Our task is to locate the pressure that brings the volume per atom of SnSb2O4 (R-3m) to 15.17 Å³, within 0.03 Å³, by means of r2SCAN+D3(BJ) calculations in the unnamed plane-wave code. Calculations are available only at the following settings: 0, 0.5, 1 and 2 GPa.

At 0 GPa, the initial run gives 15.71 Å³.

As the value found so far is too high and pressure lowers the volume per atom, the search continues with 1 GPa. The result at this setting is 15.43 Å³.

A straight line through the last two runs reaches the target at about 1.93 GPa. The nearest available setting is 2 GPa, which gives 15.17 Å³.

This value is close enough to 15.17 Å³, and the search is complete after three runs.

The runs described above are collected in the following table, in the order in which they were carried out.

| pressure (GPa) | volume per atom (Å³) |
|---|---|
| 0 | 15.71 |
| 1 | 15.43 |
| 2 | 15.17 |